Target: a bulk modulus of 226.03 GPa ± 2.00 GPa for TiSi3C4 (P-4m2). Setting varied: biaxial strain in the (001) plane. Method: PBEsol in Quantum ESPRESSO 7.5. Runs are available only at -2, -1, 0, +1 and +2 %.

The search starts at 0 %, where the value is 205.42 GPa.

The value falls short of the target. With a single point the direction is unknown, so the next run is at -1 %, giving 215.02 GPa.

The last two results, joined by a straight line, point to about -2.1 %. We run the nearest available setting, -2 %, and obtain 225.30 GPa.

This is within the tolerance, and the search ends.

The table below lists all runs described above in the order in which they were made.

| strain (%) | bulk modulus (GPa) |
|---|---|
| 0 | 205.42 |
| -1 | 215.02 |
| -2 | 225.30 |